The density of 10 crystals of space group I-4 is calculated one candidate after another with PBEsol in GPAW 26.7.0, until one is within 0.07 g/cm³ of 4.78 g/cm³.

Known values of mean atomic mass for each candidate are given in the table.

| candidate | mean atomic mass (u) |
|---|---|
| Ga2CdS4 | 54 |
| ZrHfTiSiSe8 | 81 |
| ZnAgPS4 | 47 |
| AlCuSn2P4 | 56 |
| CaIn2Se4 | 84 |
| AlCuGeSe4 | 68 |
| SiSnS4 | 46 |
| MgAg2GeTe4 | 103 |
| Ga4SbAs5 | 78 |
| ZnAg2GeS4 | 60 |

Among crystals of space group I-4, a higher mean atomic mass has mostly gone together with a higher density in earlier results, and the choice was made accordingly.

The first candidate is AlCuGeSe4, with a density of 5.00 g/cm³.

Too high a value calls for a lower mean atomic mass. The next candidate, ZnAg2GeS4 with 60 u, gives 4.78 g/cm³.

Since the result agrees with 4.78 g/cm³, this crystal is the one that was looked for.